The task is to find, among 13 crystals of space group Imm2 that contain nitrogen, one whose density is 9.79 g/cm³ to within 0.40 g/cm³. Each candidate is calculated separately with PET-OMAD-S in UPET.

We already know the mean atomic mass of each candidate. The values are these:

```
candidate   mean atomic mass (u)
ZrHfNb3CN4                    62
YAlInN3                       45
HfTaN2                        97
Al2B3N5                       16
Ta4NbWC2N4                    90
HfTi2MoN2                     66
B3PN2                         15
Ga3PN2                        45
In2B3N5                       33
YScAlN3                       34
B5P3N2                        17
Zr8TeSe3N8                    60
Al3PN2                        23
```

Among crystals of space group Imm2 that contain nitrogen, a higher mean atomic mass mostly goes with a higher density, according to earlier results. We use this to choose the next candidate.

First, Al3PN2 is calculated. The result is 2.96 g/cm³.

Too low. A higher mean atomic mass should help, so the next candidate is HfTi2MoN2, with a mean atomic mass of 66 u. It gives 8.63 g/cm³.

This is too low, so the next candidate should have a higher mean atomic mass: Ta4NbWC2N4, with 90 u. It gives 13.17 g/cm³.

We can now state the result of the search. Based on what has been computed and on the rule that directed the choices, the mean atomic mass we are looking for lies between 66 u and 90 u. No untried candidate falls within these limits. The closest result remains that of HfTi2MoN2, at 8.63 g/cm³.